Screening crystals of space group P3m1 by mean nearest-neighbour distance

Which of 15 crystals of space group P3m1 has a mean nearest-neighbour distance of 2.5774 Å, within 0.0300 Å? We calculate the mean nearest-neighbour distance one candidate at a time with PBEsol in SIESTA.

Below, we list the mean atomic mass of each candidate, available before the search.

| candidate | mean atomic mass (u) |
|---|---|
| VWC | 82.26 |
| SiGe4Sn8Pb3 | 118.12 |
| MgSiBi2 | 117.59 |
| Pb2TeSe | 155.24 |
| Zr2TiPb3O9 | 66.39 |
| ZnS | 48.72 |
| ScAgSO | 50.22 |
| Ti3Nb2Cu5 | 64.71 |
| NiWMo | 112.83 |
| AgSbSe2 | 96.89 |
| Al3In3Sb2N4 | 60.41 |
| Cd3HgTe4 | 131.03 |
| ZnCd2Te3 | 112.17 |
| Ge5C3 | 49.90 |
| Zn5CdSe6 | 76.09 |

The choice follows a trend from earlier results for crystals of space group P3m1: where the mean atomic mass is higher, the mean nearest-neighbour distance is mostly larger.

We start with ZnCd2Te3, which gives 2.7441 Å. The result is too high, so we move to a crystal with a lower mean atomic mass: AgSbSe2, with 96.89 u. It gives 2.6338 Å. The linear estimate through the last two points is a mean atomic mass of 89.08 u. The nearest candidate still open is VWC, with 82.26 u. The result is 2.0492 Å. The search ends without a match. The results so far and the rule that guides the search place the wanted crystal at a mean atomic mass between 82.26 u and 96.89 u, but none of the untried candidates falls in that range. The closest result is that of AgSbSe2, at 2.6338 Å.